From 8 crystals that contain sodium, find one with a maximum zone-centre phonon frequency without LO shift of 83 cm⁻¹, to within 20 cm⁻¹. Candidates are calculated singly with PBEsol in VASP 6.6.1. Earlier calculations give the following values of mean nearest-neighbour distance for the candidates.

| candidate | mean nearest-neighbour distance (Å) |
|---|---|
| NaYbS2 (R-3m) | 2.72 |
| Na2IBrO6 (Cm) | 1.85 |
| NaBr (CsCl type) | 3.17 |
| NaMgSb (P4/nmm) | 2.98 |
| Na2MgF4 (I4/mmm) | 2.01 |
| NaTlCl2 (P4/mmm) | 3.09 |
| Na3As (Fm-3m) | 3.07 |
| NaHg2 (cubic Laves) | 3.16 |

Since earlier results for crystals that contain sodium mostly pair a larger mean nearest-neighbour distance with a lower maximum zone-centre phonon frequency without LO shift, this trend directs the search.

The first candidate is NaYbS2, with a maximum zone-centre phonon frequency without LO shift of 283 cm⁻¹.

To bring the value down, NaTlCl2 is taken next, since its mean nearest-neighbour distance is larger (3.09 Å). The result is 186 cm⁻¹.

Too high. Next is NaBr, chosen for its larger mean nearest-neighbour distance of 3.17 Å, and it gives 78 cm⁻¹.

Match found. The search is complete after three runs.